## Among crystals that contain lead, a crystal with a given longitudinal speed of sound

To find which of 12 crystals that contain lead reaches a longitudinal speed of sound of 2.85 km/s within 0.08 km/s, calculations with PET-OMAD-S in UPET are made candidate by candidate. The volume per atom of each candidate is known from earlier calculations and is listed below.

```
candidate   structure  volume per atom (Å³)
LaSn2Pb        P4/mmm                27.594
Mg3PbSe4        Pm-3m                22.815
CaMo2PbO8         I-4                13.750
Pb3Te2S         P-3m1                30.704
ZnPb2Te3        P-3m1                29.484
Mg3PbS4         Pm-3m                19.960
SiPb2        fluorite                28.367
WPbSe4         I4_1/a                27.881
PtPb        NiAs type                21.959
Si2Ge4SnPb         Cm                25.185
GePb3            P2/m                27.934
Ba3PbF8         Pm-3m                18.894
```

The choice is guided by earlier results for crystals that contain lead: in these, a larger volume per atom mostly comes with a lower longitudinal speed of sound. The search starts with CaMo2PbO8, which gives 4.46 km/s. Too high a result calls for a larger volume per atom, and Mg3PbSe4, with 22.815 Å³, gives 4.24 km/s. Next, because the value is too high, comes ZnPb2Te3, whose volume per atom of 29.484 Å³ is larger. Its result is 2.75 km/s. On a straight line through the two latest results, the target lies near a volume per atom of 29.036 Å³. Among the remaining candidates, SiPb2 (28.367 Å³) is closest and yields 2.42 km/s. For SiPb2, the result moved away from the target, against the rule of thumb, so the volume per atom is evidently not all that counts. The search goes on. Next, because the value is too low, comes LaSn2Pb, whose volume per atom of 27.594 Å³ is smaller. Its result is 2.90 km/s. Since this is within the tolerance of the target value, this crystal is the one that was looked for, found after five runs.